Target: an effective hole mass of 0.35 mₑ within 0.04 mₑ, among 12 crystals that contain tellurium. Each candidate was calculated individually with PBE using VASP.

Earlier calculations give the following values of the band gap for the candidates.

```json
[
  {"candidate": "Ga4TeSeS2", "structure": "Pm", "band gap (eV)": 1.01},
  {"candidate": "Li3AsTe4", "structure": "I-42m", "band gap (eV)": 0.48},
  {"candidate": "MgZn5Sn2Te8", "structure": "P3m1", "band gap (eV)": 0.65},
  {"candidate": "SnPb4Te4Se", "structure": "Imm2", "band gap (eV)": 0.45},
  {"candidate": "AlGaIn2Te2S2", "structure": "C2", "band gap (eV)": 0.49},
  {"candidate": "TiFeTe", "structure": "half-Heusler", "band gap (eV)": 0.98},
  {"candidate": "KScTeS", "structure": "R3m", "band gap (eV)": 0.75},
  {"candidate": "Pb6Te5O", "structure": "C2/m", "band gap (eV)": 0.66},
  {"candidate": "Cd3Pb2TeSe4", "structure": "Cm", "band gap (eV)": 1.07},
  {"candidate": "Tl2CdSnTe4", "structure": "I-42m", "band gap (eV)": 0.43},
  {"candidate": "Ba3Zn3As2TeO14", "structure": "P321", "band gap (eV)": 2.35},
  {"candidate": "Cd4Te3Se", "structure": "P3m1", "band gap (eV)": 0.32}
]
```

Earlier results for crystals that contain tellurium show that those with a larger band gap mostly have a larger effective hole mass. This trend guided the choice of candidates. For Ga4TeSeS2, the first candidate, the calculated effective hole mass is 0.81 mₑ. To lower the result, a candidate with a smaller band gap was selected: KScTeS, with 0.75 eV. It gives 0.34 mₑ. This crystal is the one sought, and the search ends after two runs.